**Which share of Ge replaced by C brings Si3Ge4Sn (Cm) to the desired lattice parameter a**

I looked for the share of Ge replaced by C at which Si3Ge4Sn (Cm) has a lattice parameter a of 14.539 Å, allowing 0.030 Å either way, using PET-OMAD-S in UPET 0.3.1. Only the settings 0, 6.25, 12.5 and 25 % can be run, and no values in between.

The first run, at 0 %, gave 14.907 Å. With the extreme setting of the first run giving too high a result, every remaining candidate lay on a single side of it. Of these, 12.5 % was tried next, and the calculation returned 14.549 Å. As this is within the tolerance, no further runs were needed. The search took two runs in total.